To find which of 9 crystals that contain zirconium reaches a formation energy of -1.322 eV/atom (within 0.100 eV/atom), candidates were run one by one with PBEsol in VASP 6.6.1.

For guidance, the table gives the already known mean atomic mass of every candidate.

```
candidate          mean atomic mass (u)
Zr3Nb2Al (R32)                     81.1
MgZr4O8 (R-3m)                     39.8
ZrTiSi2O8 (I-4m2)                  26.9
ZrMo5N6 (C2/m)                     54.6
ZrTiNbN3 (P3m1)                    45.7
MgZrRuSn (F-43m)                   83.8
ZrCrO5 (Pm)                        31.9
ZrHf2C2N (C2/m)                    81.0
ScZr2InN4 (Cmmm)                   49.8
```

Earlier results for crystals that contain zirconium show that those with a higher mean atomic mass mostly have a higher formation energy. This guides the choice of candidates.

Zr3Nb2Al was calculated first and gives 0.031 eV/atom.

With the result too high, the search moves to ZrMo5N6, whose mean atomic mass is 54.6 u, a lower value. It yields -0.791 eV/atom.

Linear estimate from the last two results: a mean atomic mass of about 37.5 u. The closest candidate left is MgZr4O8, at 39.8 u, which yields -3.027 eV/atom.

Drawing a straight line through the last two points places the target near a mean atomic mass of 51.1 u. ScZr2InN4 (49.8 u) is nearest among those left and gives -1.383 eV/atom.

Target of -1.322 eV/atom met. This crystal is the one the search was after.